Matching a target formation energy within a set of crystals of four elements

The question is which of 10 crystals of four elements reaches a formation energy of -2.307 eV/atom within 0.070 eV/atom. Calculations with PBEsol in VASP 6.6.1 address one candidate at a time. For each candidate, the volume per atom is already available from earlier calculations. Values are listed below.

```
candidate	structure	volume per atom (Å³)
BaHgCl2F2	R-3m	25.11
CsLuCdTe3	Cmcm	35.58
Ba2HfNbO6	P4/mmm	13.98
ZrPtPb3Se7	I4mm	26.84
YScAl2N4	P4mm	10.91
Mg2CuCl2O2	I4/mmm	14.70
Na2Sb2TeSe3	Pm	26.68
LaCuPO	R-3m	17.06
Li3Al2NiO6	C2/m	8.13
Ba3Ru2SnO9	P-3m1	13.20
```

For crystals of four elements, earlier results indicate that volumes per atom and formation energies mostly rise together. Candidates are chosen accordingly.

First candidate: LaCuPO. Its formation energy is -1.787 eV/atom. Too high. Next is YScAl2N4, with the smaller volume per atom of 10.91 Å³, giving -1.480 eV/atom. YScAl2N4 moves the value away from the target. The rule of thumb fails here, and volume per atom is not the only factor. The search continues. A candidate with a smaller volume per atom should bring the value down. The next one is Li3Al2NiO6, whose volume per atom is 8.13 Å³, and it gives -2.339 eV/atom. Li3Al2NiO6 meets the target of -2.307 eV/atom with -2.339 eV/atom, after three runs.